**Finding a crystal with a given ionisation energy among films with (100) faces**

We search 13 films with (100) faces for a crystal whose ionisation energy is 4.59 eV to within 0.20 eV. Each candidate is calculated separately with PBEsol, using GPAW. The following table collects the band gap of the candidates, as obtained in earlier calculations.

| candidate | crystal structure | film | band gap (eV) |
|---|---|---|---|
| GeO2(100) | Pbcn | 6.5 Å | 2.0 |
| VZn2BAs4(100) | I-4 | 5.3 Å | 0.3 |
| CdHgS2(100) | Pmn2_1 | 6.2 Å | 1.7 |
| HgSO4(100) | Pmn2_1 | 6.6 Å | 1.9 |
| Sr2MgWO6(100) | I4/m | 8.3 Å | 1.8 |
| Si3Ge(100) | C2/m | 19.0 Å, H-capped | 0.7 |
| SiGe5(100) | I-4m2 | 6.0 Å, H-capped | 1.3 |
| AlCuO2(100) | Pna2_1 | 10.4 Å | 1.2 |
| Sr2TiSnO6(100) | I4/m | 11.2 Å | 2.8 |
| Mg3TeSeS(100) | Imm2 | 8.5 Å | 2.2 |
| AlInP2(100) | P-4m2 | 6.0 Å | 0.3 |
| Ge(100) | P4_32_12 | 8.9 Å, H-capped | 1.0 |
| SiO2(100) | rutile | 18.9 Å | 4.6 |

We can use a trend from earlier results for films with (100) faces: those with a larger band gap mostly show a higher ionisation energy.

Sr2MgWO6(100) is the first candidate. Its result is 5.41 eV.

Because the last result is too high, the next choice is AlCuO2(100), a crystal with a smaller band gap (1.2 eV). It gives 5.26 eV.

Since the result is above the target, the next candidate should have a smaller band gap. We choose Si3Ge(100) (0.7 eV), which gives 4.58 eV.

The result is within the tolerance, so this is the crystal we were looking for.